The aim was to find the strain along [11-20] under uniaxial stress that brings the transverse strain of ZrRuN2 (R-3m) to 0.476 %, within a tolerance of 0.090 %, on the basis of optB88-vdW calculations carried out in VASP 6.6.1. Runs can be carried out only at -3, -1.5, +1.5 and +3 %, with no intermediate settings.

A first calculation at −3 % gives a value of 0.936 %. With the current value too high, the choice of the next setting follows from the fact that a crystal that is stretched in one direction usually shrinks across it. Accordingly, +1.5 % is calculated next and yields −0.415 %. The linear estimate based on the last two runs is about −1.5 %, and the closest setting that can be used, −1.5 %, gives 0.451 %. The value is within the tolerance, which ends the search.